Among 10 films with (100) faces that contain carbon, which one comes to a band gap of 1.00 eV, within 0.20 eV? To find out, PBE calculations are run in VASP, one crystal at a time. From previous calculations, the mean nearest-neighbour distances of the candidates are:

```
candidate	crystal structure	film	mean nearest-neighbour distance (Å)
SnCO4(100)	I-4	7.3 Å	1.5024
NbCr3C4(100)	C2/m	9.6 Å	1.9350
TiMo3CN(100)	Imm2	8.5 Å	2.0590
LaNi2B2C(100)	I4/mmm	5.7 Å	1.8616
LiC(100)	Immm	10.9 Å	1.7180
CrTeC(100)	Pmn2_1	5.1 Å	1.9906
NaLiC2(100)	Imm2	4.1 Å	1.8050
Si3Pb2C5(100)	C2	11.2 Å	1.9200
CsCSN(100)	–	8 Å, S at the surface	1.8057
Cs2C2SN2O(100)	–	8 Å, O at the surface	1.7609
```

To choose among the candidates, we use what earlier results show for films with (100) faces that contain carbon: a larger mean nearest-neighbour distance mostly comes with a smaller band gap.

Candidate 1 is TiMo3CN(100). The calculation gives 0.00 eV. Since the value lies below the target, we take CrTeC(100), whose mean nearest-neighbour distance is smaller at 1.9906 Å. Its result is 0.00 eV. Below the target. Next is Si3Pb2C5(100), with a mean nearest-neighbour distance of 1.9200 Å, which is smaller. The calculation gives 0.90 eV. Since this lies within the tolerance, the search ends with this crystal.